Te (P3_221), volume per atom. Want 34.962 Å³, within 0.080 Å³. Will scan biaxial strain in the (0001) plane. r2SCAN+D3(BJ) calculations in VASP 6.6.1. We can compute at -1.6, -0.8, 0, +0.8 and +1.6 % and at no other settings.

Run 1, at 0 %, gives 34.180 Å³. So far the value is too low. We know that stretching a crystal usually gives it more volume. That points to +0.8 %, which gives 34.560 Å³. A line through the last two points hits the target near +1.65 %. Closest option is +1.6 %. Got 34.939 Å³. That is within the tolerance. We stop here.